The target is a mean nearest-neighbour distance of 2.6867 Å (within 0.0006 Å) for Rh (hcp). Calculations with PBE in CP2K 2026.2 locate the required thickness of a film with (0001) faces. We considered exclusively the values 4.4, 8.8, 13.2 and 17.5 Å.

Initially, at 4.4 Å, the value is 2.6538 Å.

With the first run at an extreme setting falling short of the target, the search continues only toward the remaining side. At 8.8 Å, the value is 2.6868 Å. This value is within the tolerance, and the search stops here after two runs.